Finding the biaxial strain in the (0001) plane at which Al5InSb6 (P31m) reaches a chosen strain normal to the plane

We want to find the biaxial strain in the (0001) plane at which Al5InSb6 (P31m) has a strain normal to the plane of 0.5 %, within 0.1 %. The runs are done with PET-OMat-S, using UPET 0.3.1. We should keep in mind that runs can only be made at the following settings: -2, -1, +1 and +2 %.

A first run at +2 % yields −0.9 %. The value so far is too low. Since a crystal that is stretched in a plane usually gets thinner across it, the next setting should lie on the side this indicates, and so we take −1 %, which gives 0.5 %. This is within the tolerance, and the search is complete after two runs.